**Determination of the strain along [001] under uniaxial stress at which PbO2 (Pa-3) attains a prescribed mean nearest-neighbour distance**

The task is to find the strain along [001] under uniaxial stress at which the mean nearest-neighbour distance of PbO2 (Pa-3) reaches 2.1862 Å, within 0.0006 Å. This is answered by calculations with LDA in SIESTA. A run may be performed at each of the settings 0, +1.5, +3 and +4.5 %, but at no other setting.

Starting at 0 %, the calculation gives 2.1979 Å. The first run, at the extreme setting, gave a value that was too high, which leaves only one direction open. The run at +1.5 % comes next and yields 2.1935 Å. A linear estimate from the last two results places the target at about +4.0 %. The closest setting available, +4.5 %, gives 2.1863 Å. This result is acceptable within the tolerance, which ends the search.

The runs described above are listed in the table below, in the order in which they were carried out.

| strain (%) | mean nearest-neighbour distance (Å) |
|---|---|
| 0 | 2.1979 |
| 1.5 | 2.1935 |
| 4.5 | 2.1863 |